Looking through crystals of space group Imm2 that contain nitrogen for a suitable band gap

The task is to find which of 10 crystals of space group Imm2 that contain nitrogen comes to a band gap of 0.472 eV, allowing 0.050 eV. The candidates are calculated with revTPSS in VASP 6.6.1, one at a time. For the relaxation of the crystal structures, PBEsol was used, a different method from the one behind these values. For every candidate, the mean atomic mass is already available, as shown below.

```
candidate   mean atomic mass (u)
LuScInN3                    62.8
P3N5                        20.4
Hf2Ti2TaN5                  70.4
ScGaInN3                    45.3
AlIn2N3                     49.8
TaVN2                       65.0
TaNbN2                      75.5
Ga2InSbN2                   67.3
ZrHf2Ti2N5                  61.4
Hf2Ti2VN5                   57.4
```

Earlier results for crystals of space group Imm2 that contain nitrogen show that those with a higher mean atomic mass mostly have a lower value of the band gap. This was used to guide the choice of candidates.

1. Starting with TaNbN2, the band gap comes out as 0.403 eV.
2. Since the result is below the target, a crystal with a lower mean atomic mass is chosen next. This is Hf2Ti2TaN5, whose mean atomic mass is 70.4 u, and it gives 0.000 eV.
3. Against the rule of thumb, Hf2Ti2TaN5 gives a value further from the target. So the mean atomic mass is only a rough guide, and more candidates are tried. Since the result is below the target, a crystal with a lower mean atomic mass is chosen next. This is ZrHf2Ti2N5, whose mean atomic mass is 61.4 u, and it gives 0.000 eV.
4. The result lies below the target, so AlIn2N3 is tried next, as its mean atomic mass is lower (49.8 u). It gives 0.456 eV.

With this value inside the tolerance, this crystal is the one that was looked for.